**Target formation energy among crystals of space group Cm**

Which of 10 crystals of space group Cm has a formation energy of −1.38 eV/atom within 0.06 eV/atom is determined by SevenNet-0+D3(BJ) calculations in SevenNet 0.13.0, one candidate at a time.

Known values of the mean atomic mass for the candidates:

| candidate | mean atomic mass (u) |
|---|---|
| In6Se5S | 93.0 |
| Al4SbAs3 | 56.8 |
| Bi4TeSe5 | 135.8 |
| PtSn2SeS5 | 74.6 |
| MgSnO2 | 43.8 |
| AlIn2AsN2 | 59.9 |
| Bi3SbTe6 | 151.4 |
| MgZnCdO3 | 41.7 |
| Zn3CdO4 | 46.6 |
| Sb4Te3Se3 | 110.7 |

For crystals of space group Cm, earlier results show mean atomic masses and formation energies rising together in most cases, and the choice of candidates follows this.

The first candidate is In6Se5S, with a formation energy of −0.52 eV/atom. The value is above the target. A candidate with a lower mean atomic mass, MgZnCdO3 at 41.7 u, gives −1.73 eV/atom. The last two results, joined by a straight line, point to a mean atomic mass of about 56.5 u. The nearest candidate left is Al4SbAs3 (56.8 u), which gives −0.34 eV/atom. By a straight line through the two latest results, the target lies near a mean atomic mass of 45.5 u. Zn3CdO4, at 46.6 u, is nearest and gives −1.35 eV/atom. This lies within tolerance, so this crystal is the one sought.